The task is to find which of 9 crystals that contain tantalum has a maximum zone-centre phonon frequency without LO shift of 253 cm⁻¹, to within 20 cm⁻¹. We work through the candidates one by one. The calculations use r2SCAN in the unnamed code.

Earlier calculations give the volume per atom for each candidate. They are listed in the table below.

| candidate | structure | volume per atom (Å³) |
|---|---|---|
| TiTaSi2Ge2 | F222 | 15.1 |
| TaGaCd2Bi4 | Pmm2 | 35.2 |
| Ba2TaRuO6 | Fm-3m | 13.3 |
| TaNb3 | P4/mmm | 18.0 |
| LaMg2TaO6 | C2/m | 13.4 |
| TaCr2 | P6_3/mmc | 13.7 |
| TaNbW2 | P4/mmm | 16.8 |
| TaRh3 | Cu3Au type | 14.4 |
| TaW | Cmmm | 16.8 |

Earlier results for crystals that contain tantalum show a trend. Those with a larger volume per atom mostly have a lower maximum zone-centre phonon frequency without LO shift. I used this to choose the next candidate.

For TiTaSi2Ge2, the first candidate, we get 365 cm⁻¹. This is too high. So we pick a crystal with a larger volume per atom: TaNb3, with 18.0 Å³. It gives 213 cm⁻¹. The value is too low, so the next crystal needs a smaller volume per atom. We try TaNbW2 (16.8 Å³) and get 240 cm⁻¹. It meets the target within the tolerance. The search needed three runs to find this crystal.